## Locating a wanted lattice parameter a among crystals with the cubic perovskite structure

Among 9 crystals with the cubic perovskite structure, the search looks for a lattice parameter a of 4.4329 Å, within 0.0400 Å. Each candidate receives its own calculation with PBE in VASP 6.6.1. The table below gives the known mean atomic mass for all candidates.

```
candidate	mean atomic mass (u)
YNbSe3	84
HfWF3	84
SnBrCl3	61
TiInSe3	80
NaCuH3	18
KAlPb3	138
ZrFeS3	49
BaZrO3	55
PtTeSe3	112
```

For crystals with the cubic perovskite structure, earlier results link a higher mean atomic mass to a larger lattice parameter a in most cases. The choice of the next candidate follows this trend.

A calculation for SnBrCl3, the first candidate, gives a lattice parameter a of 5.2646 Å. Since the value lies above the target, the search picks NaCuH3, whose mean atomic mass of 18 u is lower. It gives 3.5052 Å. The last two results, joined by a straight line, point to a mean atomic mass of about 41 u. ZrFeS3 (49 u) lies nearest and gives 4.4082 Å. This crystal is the one the search looks for, so the search stops here.